## Ti4Si3Ge (Fmmm): uniaxial stress controlled by strain along [001] under uniaxial stress

Which strain along [001] under uniaxial stress gives Ti4Si3Ge (Fmmm) a uniaxial stress of 1.4 GPa, to within 0.2 GPa? r2SCAN runs in VASP 6.6.1 settle this. Only the settings -2.4, -1.2, +1.2 and +2.4 % are available for runs.

The search starts at -2.4 %, which gives -1.8 GPa.

The result so far is too low. As more stretching needs more tensile stress, the search moves to -1.2 %, which yields -0.8 GPa.

A linear estimate from the last two runs gives about +1.4 %. The next run uses the nearest setting, +1.2 %, and gives 0.7 GPa.

A straight line through the last two runs reaches the target at about +2.3 %. The nearest available setting is +2.4 %, which gives 1.5 GPa.

That is within the tolerance. The search stops here, after four runs.